**Biaxial strain in the (0001) plane needed for a chosen mean nearest-neighbour distance in NbMnFe4 (P-6m2)**

We look for the biaxial strain in the (0001) plane at which NbMnFe4 (P-6m2) has a mean nearest-neighbour distance of 2.5005 Å, within 0.0010 Å. The runs use PBE in VASP 6.6.1. The search is limited to 0, +1, +2 and +3 %. Runs at other settings are not possible.

Starting at 0 % yields 2.4899 Å.

The value so far is too low. Since stretching a crystal usually moves its atoms apart, the next setting is +1 %. It gives 2.5000 Å.

The result meets the tolerance. We stop here.